At which share of C replaced by N does the lattice parameter a of HfC (rock salt) reach 4.604 Å, within 0.006 Å? We answer this with r2SCAN calculations in VASP 6.6.1. For this question, the workflow performs runs at 0, 25, 50, 75 and 100 % and at no intermediate setting.

A first run at 100 % returns 4.512 Å. An extreme setting gives the first value, and that value is too low. The search therefore continues on the one remaining side with 75 %, which returns 4.541 Å.

A straight line through the two latest results meets the target near 21 %, so the next run uses 25 % and returns 4.603 Å. The target of 4.604 Å is met within the tolerance, so no further run is needed.